At which biaxial strain in the (001) plane does the density of Si5GeSnC5 (Pm) reach 4.30 g/cm³, within 0.01 g/cm³? This is answered by calculations with PBEsol in VASP 6.6.1. Within this protocol, a run can be made at each of -2, -1, 0, +1 and +2 %, and at no setting outside this list.

The first run, at +2 %, gives 4.24 g/cm³. The present result is too low, and stretching a crystal usually lowers its density. This points to +1 % as the next setting. There the value comes out at 4.30 g/cm³. With this the target of 4.30 g/cm³ is met within the tolerance, and the search is complete.